This section follows a search for the biaxial strain in the (0001) plane that gives Rh2O3 (R-3c) a volume per atom of 10.57 Å³, within 0.01 Å³, the volume per atom being calculated with r2SCAN+D3(BJ) in the unnamed plane-wave code. It should be kept in mind that the available settings are restricted to 0, +1, +2 and +3 %, and no calculation can be performed between or beyond them.

We begin at 0 %, where the calculation gives 10.50 Å³.

It is known that stretching a crystal usually gives it more volume. With the current value too low, this fixes the side on which the search must continue, and the run with +1 % returned 10.57 Å³.

The value is within the tolerance, so the search stops at this point.